### Minimum direct gap across crystals that contain lead: finding a match to the target

Out of 11 crystals that contain lead, which one has a minimum direct gap of 0.5 eV within 0.1 eV? Candidates are calculated one at a time with HSE06@PBE in GPAW to answer this. The geometries used here come from an earlier relaxation with PBEsol.

The mean atomic mass is already known for every candidate and is listed below.

| candidate | structure | mean atomic mass (u) |
|---|---|---|
| HfSi2PbO8 | I-4m2 | 47 |
| HgPbO2 | R-3m | 110 |
| Cd2PbS3 | Imm2 | 88 |
| Zr2ZnPbS6 | Pmm2 | 65 |
| Li2Nb2PbO7 | I4/mmm | 43 |
| HfSnPb2O6 | I4mm | 81 |
| HfSn2Pb3O9 | P4/mmm | 79 |
| Pb2ClF3 | R3m | 84 |
| Zn4Pb4SeS7 | Cm | 87 |
| PbZrO3 | Amm2 | 69 |
| Pb5TeS4 | I4/m | 129 |

Earlier results for crystals that contain lead show that those with a higher mean atomic mass mostly have a smaller minimum direct gap, which helps guide the choice of the next candidate.

First up is HgPbO2, with a result of 2.6 eV.

The result is too high, so a crystal whose mean atomic mass is higher comes next. That is Pb5TeS4 (129 u), which gives 0.5 eV.

This crystal fits the requirement, so no further candidates need to be checked.